PBE+U calculations in VASP 6.6.1, one candidate at a time, are used to find which of 9 crystals of space group Cccm has a maximum atomic spin moment of 6.71 μB to within 0.20 μB. Known volumes per atom of the candidates, from earlier calculations:

```
candidate  volume per atom (Å³)
Eu3Hf2S7                   25.2
RbNiAgO2                   16.7
KNiAgO2                    16.0
RbTlNiO2                   19.4
CsTlCoO2                   20.2
LiNi2SnF9                  11.7
EuGa2Se4                   27.6
CsNiAgO2                   17.7
CsVW2O9                    14.1
```

For crystals of space group Cccm, earlier results link volume per atom and maximum atomic spin moment: where the volume per atom is larger, the maximum atomic spin moment is mostly larger as well. This sets the order of the search.

1. The search starts at CsVW2O9, which gives a maximum atomic spin moment of 0.00 μB.
2. Too low, so a crystal with a larger volume per atom is next: EuGa2Se4 (volume per atom 27.6 Å³). It gives 6.74 μB.

EuGa2Se4 meets the target with 6.74 μB.